**Selecting crystals of space group Cm by minimum direct gap**

Which of 11 crystals of space group Cm has a minimum direct gap of 3.2 eV, within 0.1 eV? The minimum direct gap is calculated with PBEsol in GPAW, one candidate at a time.

The table lists the volume per atom of every candidate, taken from earlier calculations.

```
candidate      volume per atom (Å³)
Mg3ZnS4                        21.7
AlGa3Sb4                       28.7
MgTiO3                          9.8
TaAl2SbO8                      11.9
Ba4Y2ScInSe10                  28.5
In4AsP3                        25.9
AlGaInAs3                      24.5
CdZnS2                         21.7
Sc2GeSnO7                      13.3
Al2In3SbAs4                    27.1
ZrTiPb2Se6                     27.4
```

The candidates are crystals of space group Cm. Earlier results for crystals of space group Cm indicate that a larger volume per atom mostly comes with a smaller minimum direct gap, and this guides which candidate is tried. In4AsP3 comes first and gives 0.4 eV. Below target, so a smaller volume per atom is needed. TaAl2SbO8, at 11.9 Å³, gives 3.2 eV. The search stops here, since this crystal meets the target. Total: two runs.